The task is to pick from 12 films that contain antimony one whose ionisation energy is 4.560 eV, to within 0.030 eV. I run LAK calculations in VASP for one candidate after another. The geometries come from a prior relaxation with PBEsol. Here is the band gap of each candidate as known from earlier calculations.

| candidate | crystal structure | film | band gap (eV) |
|---|---|---|---|
| Al5Sb3P2(11-20) | – | 11 Å, P at the surface | 1.804 |
| Al2SbP(11-20) | P3m1 | 8.2 Å | 1.661 |
| In2SbAs(110) | – | 9 Å, Sb at the surface | 0.990 |
| AlIn2Sb3(100) | I-4m2 | 9.1 Å | 1.008 |
| GaIn4SbAs4(11-20) | R3m | 4.3 Å | 1.716 |
| Be3Si3SbP5(11-20) | – | 11 Å, Sb at the surface | 0.582 |
| Ga2InSb2P(010) | Imm2 | 8.6 Å | 0.454 |
| AlGaSbAs(11-20) | P3m1 | 8.3 Å | 1.357 |
| CsSbO2(001) | C2/c | 7.1 Å | 2.858 |
| Ga5Sb2As2P(11-20) | R3m | 6.2 Å | 0.468 |
| GaInSb2(11-20) | P3m1 | 8.9 Å | 1.179 |
| BiSb(11-20) | R3m | 11.1 Å | 0.170 |

Among films that contain antimony, a larger band gap has mostly gone with a higher ionisation energy in earlier results, and this guides my choice. First I calculate BiSb(11-20): 4.363 eV. Since that falls short, I pick Be3Si3SbP5(11-20), with the larger band gap of 0.582 eV. Its result is 5.124 eV. A linear estimate from the last two results gives a band gap of about 0.277 eV. The closest remaining candidate is Ga2InSb2P(010) (0.454 eV), which yields 4.559 eV. The result is within the tolerance, so this is the crystal I wanted.